Calculations with HSE06@PBE, performed in GPAW, are used to locate the thickness of a hydrogen-capped film with (10-10) faces at which SiC (wurtzite) has a minimum direct gap of 4.672 eV, within 0.030 eV. Relaxation of the crystal structures preceded these calculations and was carried out with LDA. Within this study, a crystal can be computed at 5.3, 8, 10.6 and 13.3 Å only.

Starting at 8 Å gives a value of 4.285 eV.

This is too low, and a single run does not show which way to go, so a second run is made at 5.3 Å. It gives 4.653 eV.

The result falls within the tolerance, which concludes the search.